We searched for the biaxial strain in the (001) plane that gave GePb4C3 (P-4m2) a mean nearest-neighbour distance of 2.347 Å, within 0.002 Å. The calculations used PET-OMAD-S in UPET. We could run the calculations at -3, -1.5, 0, +1.5 and +3 % and at no other settings.

The search began at 0 %, which gave 2.355 Å. Stretching a crystal usually moves its atoms apart. The value so far was too high, so this fixed the side to search. We ran -3 % and obtained 2.339 Å. A linear estimate put the target at about -1.5 %. The next run used -1.5 %, the nearest setting. Result: 2.346 Å. The result was close enough to the target of 2.347 Å. The search ended after three runs.